Here's a search for the share of Zn replaced by Mg at which ZnO (zinc blende) has a lattice parameter a of 4.5043 Å (tolerance 0.0004 Å). All runs are LDA, done in VASP 6.6.1. We can only run at 0, 25, 50, 75 and 100 %, which means the closest match among those is the best we can report.

The first run, at 100 %, gives 4.5242 Å. That first value was too high, and because it came from the setting at the edge of the range, there's just one direction left to try. 50 % came next and gave 4.5084 Å.

Right direction, not enough distance. Going further to 25 % gives 4.5056 Å. The value moved towards the target without reaching it, so 0 %, further along, is next. It comes out at 4.5045 Å. That sits within the tolerance of the target, so no further runs are needed. Total: four runs.